**A wanted maximum zone-centre phonon frequency without LO shift sought among crystals of two elements**

Among 10 crystals of two elements, one with a maximum zone-centre phonon frequency without LO shift of 492 cm⁻¹, within 20 cm⁻¹, is sought. The maximum zone-centre phonon frequency without LO shift is calculated for one candidate after another with vdW-DF-cx in VASP 6.6.1. The table below lists the mean nearest-neighbour distance of the candidates as known from earlier calculations.

```
candidate,mean nearest-neighbour distance (Å)
InSe (rock salt),2.9183
HgTe (zinc blende),2.8336
ZrN (rock salt),2.2826
HgSe (zinc blende),2.6736
SiS2 (CdI2 type),2.3114
NiMo (CsCl type),2.5660
InTe (rock salt),3.0928
TaB2 (P6/mmm),2.0033
AlNi (CsCl type),2.4856
Ti3Au (Cu3Au type),2.8449
```

The choice is guided by earlier results for crystals of two elements, in which those with a larger mean nearest-neighbour distance mostly have a lower maximum zone-centre phonon frequency without LO shift. For HgSe, taken first, the maximum zone-centre phonon frequency without LO shift is found to be 124 cm⁻¹. The value lies below the target. The next candidate, ZrN, has a smaller mean nearest-neighbour distance (2.2826 Å) and yields 502 cm⁻¹. This crystal is therefore the one sought, and the search is ended.